## Finding the pressure that gives Hg3Te2Se (I-4m2) the wanted maximum zone-centre phonon frequency without LO shift

The aim here is to find the pressure at which the maximum zone-centre phonon frequency without LO shift of Hg3Te2Se (I-4m2) reaches 172 cm⁻¹, within 2 cm⁻¹. The calculations use PBEsol in Quantum ESPRESSO. The settings available for the runs were 0, 2, 4 and 6 GPa, and no others.

Our first run is at 0 GPa, and it comes out at 148 cm⁻¹. With the first run at an extreme setting and its value too low, every remaining setting lies on one side of it. Of these, we take 4 GPa next, and it gives 172 cm⁻¹. The result is within the tolerance, so the search is complete after two runs in total.